Among 12 crystals that contain bismuth, one with a mean nearest-neighbour distance of 2.25 Å, within 0.03 Å, is sought. Candidates are calculated one at a time with LDA in CP2K 2026.2. The mean atomic mass of each candidate is already known:

| candidate | mean atomic mass (u) |
|---|---|
| Ga2In2BiSbAs2 (Pm) | 106 |
| VBiC2 (P6_3mc) | 71 |
| YNiBi (half-Heusler) | 119 |
| In2Bi2Te3 (R-3m) | 147 |
| YBiI6 (R3) | 132 |
| NaBiS2 (P4/mmm) | 74 |
| Bi2Se2S (R-3m) | 122 |
| PbBi2Te4 (I-4m2) | 162 |
| KSnBi (P6_3mc) | 122 |
| Bi2Se3 (R-3m) | 131 |
| AlBBiAs (P3m1) | 80 |
| InBBi2 (R3m) | 136 |

Within crystals that contain bismuth, mean atomic mass and mean nearest-neighbour distance mostly rise together in earlier results, with a higher mean atomic mass giving a larger mean nearest-neighbour distance. This guides which candidate comes next. First up is YBiI6, with a result of 2.99 Å. Since the value is too high, VBiC2 follows, with its lower mean atomic mass of 71 u. The result is 2.00 Å. Linear estimate from the last two results: a mean atomic mass of about 86 u. The closest remaining candidate is AlBBiAs, at 80 u, giving 2.25 Å. This crystal is the one that was looked for, so the search ends here.